# Searching among films with (001) faces that contain tellurium for a crystal with a chosen density of states near the Fermi level

Among 10 films with (001) faces that contain tellurium, one with a density of states near the Fermi level of 0.603 states/eV per atom within 0.020 states/eV per atom is sought. The calculations use PBEsol in GPAW, one candidate at a time.

From earlier calculations, mean nearest-neighbour distance is already known for each candidate:

| candidate | crystal structure | film | mean nearest-neighbour distance (Å) |
|---|---|---|---|
| RhTe2(001) | Pa-3 | 6.4 Å | 2.6042 |
| MnTe2(001) | Pa-3 | 12.6 Å | 2.5669 |
| CoCuTe4(001) | P2_1/c | 6.3 Å | 2.5204 |
| TeSe(001) | P4/mmm | 9.4 Å | 2.7920 |
| InTe(001) | rock salt | 12.3 Å | 3.0077 |
| SnTe2(001) | Pa-3 | 11.2 Å | 2.8539 |
| Rh3Te4(001) | C2/m | 17.8 Å | 2.5924 |
| LaTe(001) | rock salt | 6.4 Å | 3.1871 |
| ReTe2(001) | – | 13 Å, Te at the surface | 2.6222 |
| Re2Te3Se(001) | – | 13 Å, Se at the surface | 2.5614 |

For films with (001) faces that contain tellurium, earlier results indicate that density of states near the Fermi level mostly falls where mean nearest-neighbour distance is larger. The search uses this to pick candidates.

The search begins with MnTe2(001), which gives 0.864 states/eV per atom. Since the result is above the target, SnTe2(001) is chosen next for its larger mean nearest-neighbour distance of 2.8539 Å. Its result is 0.365 states/eV per atom. From the last two results, a straight line points to a mean nearest-neighbour distance of about 2.7170 Å. Closest to that is TeSe(001), with 2.7920 Å, which gives 0.562 states/eV per atom. Since the result is too low, ReTe2(001) is chosen next for its smaller mean nearest-neighbour distance of 2.6222 Å, and it gives 0.603 states/eV per atom. This crystal is the one that was looked for, and the search ends here.